## Ni4Si3Ge (Pm): the biaxial strain in the (001) plane needed for a wanted mean nearest-neighbour distance

At which biaxial strain in the (001) plane does the mean nearest-neighbour distance of Ni4Si3Ge (Pm) reach 2.2981 Å, within 0.0008 Å? I answer this with MACE-MPA-0 calculations in MACE 0.3.16. The settings I can compute are limited to -3, -2, -1 and 0 %.

The first run, at -3 %, gives 2.2830 Å. My current result is too low, and stretching a crystal usually moves its atoms apart. I therefore chose -2 % and obtained 2.2872 Å. A linear estimate from the two latest runs gives about +0.6 %. The closest setting I can use is 0 %. It gives 2.2984 Å. This meets the target within the tolerance, which ends the search after three runs.

For reference, I give the full list of runs in the order in which they were carried out.

| strain (%) | mean nearest-neighbour distance (Å) |
|---|---|
| -3 | 2.2830 |
| -2 | 2.2872 |
| 0 | 2.2984 |